**Finding the share of O replaced by F that gives Ta3VO10 (Pm) a chosen lattice parameter c**

The question is: what share of O replaced by F brings the lattice parameter c of Ta3VO10 (Pm) to 13.162 Å, to within 0.010 Å? The calculations use MACE-MPA-0 in MACE 0.3.16. The available settings are 0, 2.5, 5 and 10 %. Values between them cannot be run.

Starting at 0 %, the calculation gives 12.894 Å.

The result of the first run, made at the edge of the range of settings, was below the target. This leaves settings on one side only. Of these, 2.5 % is run next, with the result 12.927 Å.

Continuing in the same direction, we run at 10 %. The result is 13.162 Å.

The value is close enough to the target of 13.162 Å, so no further run is needed.